Screening crystals that contain selenium for a given minimum direct gap

Which of 12 crystals that contain selenium has a minimum direct gap of 2.2 eV, within 0.1 eV? To answer this, the minimum direct gap is computed with HLE17, using VASP, for one candidate at a time. Structural relaxation was done separately, with HSE06, before the properties were calculated. For all candidates, the mean atomic mass is available in advance, as shown below.

| candidate | mean atomic mass (u) |
|---|---|
| InCdSbSe (R3m) | 107 |
| Zn3Hg2Se4S (R3m) | 95 |
| Mg2Zn3Se4S (R3m) | 59 |
| Zn3Cd2Se4S (R3m) | 77 |
| Zn3Be2Se4S (R3m) | 56 |
| Al2Ag2SeS3 (C2) | 56 |
| AlGaCu2Se4 (I-4) | 67 |
| Al2Au2SeS3 (C2) | 78 |
| Al2Cu2SeS3 (C2) | 45 |
| SrCuSeF (P4/nmm) | 62 |
| AlGaAu2Se4 (I-4) | 101 |
| SrAgBiSe3 (P2_1/m) | 107 |

For crystals that contain selenium, earlier results show a general trend: where the mean atomic mass is higher, the minimum direct gap is mostly smaller. This trend guides the choice.

1. The search begins with AlGaCu2Se4, and the calculation gives 1.3 eV.
2. Since the result is below the target, a crystal with a lower mean atomic mass is chosen next. This is Zn3Be2Se4S, whose mean atomic mass is 56 u, and its result is 2.9 eV.
3. Drawing a straight line through the two most recent results points to a mean atomic mass near 61 u. Among the crystals left, SrCuSeF, at 62 u, is nearest, and its result is 2.2 eV.

This is close enough to the target of 2.2 eV, and the search among the crystals ends here.